## Screening of crystals that contain carbon for a target maximum zone-centre phonon frequency without LO shift

Among 10 crystals that contain carbon, which one reaches a maximum zone-centre phonon frequency without LO shift of 676 cm⁻¹ within 8 cm⁻¹? PBEsol calculations in VASP test one candidate at a time. The mean atomic mass of each candidate is already known:

| candidate | structure | mean atomic mass (u) |
|---|---|---|
| TaMoC2 | P4/mmm | 75 |
| InSiCN | P3m1 | 42 |
| TiMoC | P3m1 | 52 |
| Zr2TaC3 | I4/mmm | 67 |
| Ga4C3 | R-3m | 45 |
| Al2CS | P3m1 | 25 |
| Zr2HfCN2 | P-3m1 | 67 |
| Si3C | Fmm2 | 24 |
| TiRu2CN2 | I4/mmm | 48 |
| SiPbC2 | P6_3mc | 65 |

Earlier results for crystals that contain carbon show that those with a higher mean atomic mass mostly have a lower maximum zone-centre phonon frequency without LO shift. This guides the choice among the candidates. The search starts with Zr2HfCN2, which gives 599 cm⁻¹. The value is too low. With a lower mean atomic mass of 52 u, TiMoC is next and gives 672 cm⁻¹. This is the crystal that was looked for, and the search stops here.